We look for the biaxial strain in the (001) plane at which the effective hole mass of Ge3PbSe4 (Pm) reaches 0.916 mₑ within 0.010 mₑ, and answer this with rev-vdW-DF2 calculations in VASP. Only the settings -1.5, 0, +1.5 and +3 % are open to calculation.

A first calculation at 0 % gives 0.424 mₑ. Since the result is too low and one run does not fix the direction, a second run follows at -1.5 %. It gives 0.367 mₑ. The direction is wrong. At +3 %, on the opposite side, the result is 0.950 mₑ. The runs at 0 % and +3 % enclose the target. A run at +1.5 %, between them, yields 0.922 mₑ. This is close enough to the target of 0.916 mₑ, which ends the search after four runs. The runs, interpolated, give about +1.48 % for exactly 0.916 mₑ.